The goal is an effective electron mass of 0.76 mₑ for ScGe3H3O6 (R3m), give or take 0.01 mₑ. The question is what pressure gets there. We use r2SCAN calculations in VASP 6.6.1 to find out. Runs were possible at a fixed set of settings only. These were 0, 1.5, 3 and 6 GPa.

A first calculation at 6 GPa gives 0.70 mₑ. With 3 GPa, the value is 0.76 mₑ. This setting comes next because the first run, at one end of the range, gave a value that was too low. Only one side was left to try. That meets the target of 0.76 mₑ, so the search is over.